### AlGaO3 (Cm): determination of the strain along [001] under uniaxial stress required for a specified uniaxial stress

This memo sets out a search for the strain along [001] under uniaxial stress giving AlGaO3 (Cm) a uniaxial stress of -6.0 GPa within 0.6 GPa, using PET-MAD-S 1.6 calculations in UPET 0.3.1. Calculations can only be run at the following settings: -2, -1, +1 and +2 %.

At -1 % the result is -2.9 GPa.

Because more stretching needs more tensile stress, a value that is too high points towards -2 %. That setting is run next and yields -5.7 GPa.

The value falls within tolerance, which concludes the search after two runs.